Screening of crystals that contain silver for a target volume per atom

Among 8 crystals that contain silver, the aim was to find one with a volume per atom of 13.3 Å³, within 0.6 Å³. Each candidate was calculated separately with PBE in Quantum ESPRESSO.

The known mean atomic mass of the candidates is listed in the next table.

```
candidate   structure  mean atomic mass (u)
In8AgAu          C222                 122.3
GaCu3Ag3Sb        R3m                  88.2
BaAgAs       P6_3/mmc                 106.7
Hf2Ag2O5       P4/mmm                  72.5
AgReS4          Fd-3m                  70.4
Sr2Ag2PbAs      P-6m2                 112.2
LiAgN2O4           Cm                  25.9
Ti2AgSbO6          R3                  42.1
```

For crystals that contain silver, earlier results had shown that a higher mean atomic mass mostly went with a larger volume per atom. The next candidate was chosen with this in mind.

The first candidate was Hf2Ag2O5, with a calculated volume per atom of 14.7 Å³. The value was too high. The next candidate therefore had a lower mean atomic mass: AgReS4, with 70.4 u, which gave 26.6 Å³. The result for AgReS4 moved away from the target, against the rule of thumb, which showed that the mean atomic mass was not all that mattered. The search continued. To bring the value down, a candidate with a lower mean atomic mass was needed. The choice was LiAgN2O4, at 25.9 u, and its result was 13.0 Å³. Since this was close enough to 13.3 Å³, this crystal was the one looked for and the search ended after three runs.